For Ge4SnTe2Se3 (I4mm), the biaxial strain in the (110) plane required to bring the volume per atom to 25.39 Å³, within 0.10 Å³, was established by a series of r2SCAN calculations with VASP. Runs can be performed only at the settings -2, -1, 0, +1 and +2 %, and no intermediate values are accessible.

A value of 26.90 Å³ resulted from the initial run at +2 %. The value obtained so far was too high. Since stretching a crystal usually gives it more volume, the search moved to +1 %, which gave 26.40 Å³.

A linear estimate from the previous two runs suggests -1.0 %. Accordingly, -1 % was chosen as the nearest available setting, yielding 25.40 Å³. This is within the tolerance, and the search was therefore ended.